Which of 15 crystals that contain hafnium had a volume per atom of 20.155 Å³, within 0.500 Å³? The volume per atom was calculated for one candidate at a time with SevenNet-0+D3(BJ) in SevenNet. The table gives the mean atomic mass of each candidate, known in advance.

| candidate | mean atomic mass (u) |
|---|---|
| CaHf2PbO6 (P4/mmm) | 70.0 |
| ZrHf3S8 (P-42m) | 73.6 |
| HfTiO4 (Pc) | 48.4 |
| SrHfTiPbO6 (Pmmm) | 61.7 |
| ZrHf3O8 (P-42m) | 62.9 |
| HfSn3O8 (C222) | 55.2 |
| HfSn3SeS7 (P3m1) | 69.8 |
| Hf2SiSnO8 (Cmm2) | 52.6 |
| HfTi2SiO8 (Immm) | 35.9 |
| ZrHf3Se8 (P-42m) | 104.9 |
| HfTiS4 (P2/m) | 59.1 |
| HfTiO4 (I-4m2) | 48.4 |
| HfSiGe2O8 (Immm) | 40.0 |
| Sr2HfTiO6 (P4/mmm) | 49.8 |
| Mg2HfGeO6 (R3) | 39.6 |

The choice of candidates drew on a pattern seen earlier in crystals that contain hafnium: where the mean atomic mass was higher, the volume per atom was mostly larger as well.

Mg2HfGeO6 was calculated first. Its volume per atom came to 10.659 Å³. That was too low, so the next candidate had a higher mean atomic mass: ZrHf3S8, with 73.6 u. It gave 19.919 Å³. That was close enough to 20.155 Å³, so this crystal was the one the search had been looking for. It took two runs.